LiNb2AlO6 (Pmm2): the pressure at which a target lattice parameter b is reached

The lattice parameter b of LiNb2AlO6 (Pmm2) is to be brought to 9.24 Å, within 0.02 Å, by choice of the pressure. Runs at several settings are calculated with PBEsol in SIESTA. Only the settings 0, 2, 4, 6 and 8 GPa can be used for the runs.

A first run at 0 GPa gives 9.52 Å. Because pressure usually shortens the lattice parameters, a value that is too high indicates on which side the next setting should lie. The setting 2 GPa was taken and yielded 9.43 Å. Linear estimation from the last two runs points to about 6.2 GPa, so 6 GPa is used as the nearest setting. This yields 9.23 Å. With this, the target of 9.24 Å is met within the tolerance, and the search is ended.